Selection from crystals of space group P4/mmm by formation energy

Candidates: 12 crystals of space group P4/mmm. Target: a formation energy of −0.96 eV/atom, within 0.10 eV/atom. Method PBEsol, code unnamed, one candidate per run. From earlier calculations, the mean nearest-neighbour distance values are as follows.

\begin{tabular}{lr}
\hline
candidate & mean nearest-neighbour distance (Å) \\
\hline
Li6BrClO2 & 2.0949 \\
Ca2HfVO6 & 2.0711 \\
CaCdAsH & 2.4316 \\
TaAl5CuW & 2.6617 \\
InP2BrO4 & 2.1273 \\
TaAl5Rh4 & 2.5916 \\
Al5Mo3 & 2.6823 \\
GaAlP2 & 2.5288 \\
Zr2SnPbO6 & 2.2369 \\
Zn2CdCu & 2.6035 \\
Ba2ZrPbO6 & 2.2696 \\
SrAl2Ag & 2.9120 \\
\hline
\end{tabular}

Among crystals of space group P4/mmm, a larger mean nearest-neighbour distance mostly goes with a higher formation energy, according to earlier results. The search uses this.

Run 1 is Ca2HfVO6. Its formation energy is −2.97 eV/atom.

The result falls short of the target. Next is a crystal with a larger mean nearest-neighbour distance, TaAl5Rh4 (2.5916 Å), which gives −0.91 eV/atom.

This is the crystal sought, and the search ends.